Which of 10 crystals of two elements has an entropy at 298 K of 19 J/(K·mol of atoms), within 1 J/(K·mol of atoms)? The entropy at 298 K is calculated for one candidate at a time with PET-OMAD-S in UPET. For each candidate, the mean nearest-neighbour distance from earlier calculations is as follows.

| candidate | structure | mean nearest-neighbour distance (Å) |
|---|---|---|
| PbCl2 | Pnma | 2.85 |
| HfSe | WC type | 2.69 |
| AlIr | CsCl type | 2.59 |
| Sr2Bi | I4/mmm | 3.41 |
| CaO | rock salt | 2.38 |
| SrAl2 | cubic Laves | 3.06 |
| VSi2 | P6_222 | 2.47 |
| PtMo | Pmma | 2.72 |
| Nb3Mo | Fm-3m | 2.80 |
| TaN | I4_1md | 2.21 |

For crystals of two elements, earlier results indicate that the entropy at 298 K mostly rises with the mean nearest-neighbour distance: a larger mean nearest-neighbour distance usually means a higher entropy at 298 K. This informs the selection.

1. Calculation begins with SrAl2, whose entropy at 298 K is 33 J/(K·mol of atoms).
2. The value is too high. AlIr is calculated next, because its mean nearest-neighbour distance of 2.59 Å is smaller. The result is 27 J/(K·mol of atoms).
3. Too high, so the search turns to a smaller mean nearest-neighbour distance, choosing CaO (2.38 Å), which gives 21 J/(K·mol of atoms).
4. The last two results, joined by a straight line, point to a mean nearest-neighbour distance near 2.31 Å. Among those left, TaN at 2.21 Å is closest, and it gives 19 J/(K·mol of atoms).

This meets the target of 19 J/(K·mol of atoms) within the tolerance, so the crystal is the one looked for.